We looked among 13 films that contain aluminium for one whose minimum direct gap came to 3.9 eV, within 0.1 eV, calculating one candidate after another with r2SCAN in the unnamed plane-wave code.

Earlier calculations had already given the mean nearest-neighbour distance of each candidate, as listed below.

| candidate | crystal structure | film | mean nearest-neighbour distance (Å) |
|---|---|---|---|
| Al3As2P(11-20) | P3m1 | 6.0 Å | 2.3858 |
| Al4Sb3As(11-20) | R3m | 6.4 Å | 2.5771 |
| Al2In2S5O(100) | C2 | 18.1 Å | 2.2253 |
| ScAlN2(110) | P4/mmm | 4.3 Å | 2.0369 |
| AlGa2AsP2(11-20) | P3m1 | 5.9 Å | 2.3540 |
| Sc2AlCu3O6(11-20) | – | 10 Å, Al at the surface | 1.8554 |
| Al2In2PN3(010) | Cm | 5.3 Å | 1.9625 |
| AlGa2As3(100) | Imm2 | 8.0 Å | 2.4319 |
| AlInP2(11-20) | P3m1 | 6.0 Å | 2.3836 |
| ScAlMgO4(11-20) | R3m | 8.2 Å | 1.8939 |
| AlInBiAs(11-20) | R3m | 6.7 Å | 2.5667 |
| Al2SbP(11-20) | P3m1 | 10.2 Å | 2.4198 |
| Y2ScAlO6(11-20) | P-6m2 | 7.1 Å | 1.9637 |

Earlier results for films that contain aluminium showed that those with a larger mean nearest-neighbour distance mostly had a smaller minimum direct gap, and this guided the choice.

The calculation for Al3As2P(11-20), the first candidate, gave 0.8 eV. The result fell short, so a crystal with a smaller mean nearest-neighbour distance came next. ScAlMgO4(11-20), at 1.8939 Å, gave 4.3 eV. According to a linear estimate, the target corresponded to a mean nearest-neighbour distance of about 1.9501 Å. The best match left was Al2In2PN3(010), at 1.9625 Å, giving 1.1 eV. That was where the search stopped. Both the earlier results and the guiding rule pointed to a mean nearest-neighbour distance between 1.8939 Å and 1.9625 Å, but none of the remaining candidates sat in that window. ScAlMgO4(11-20) had come closest, at 4.3 eV.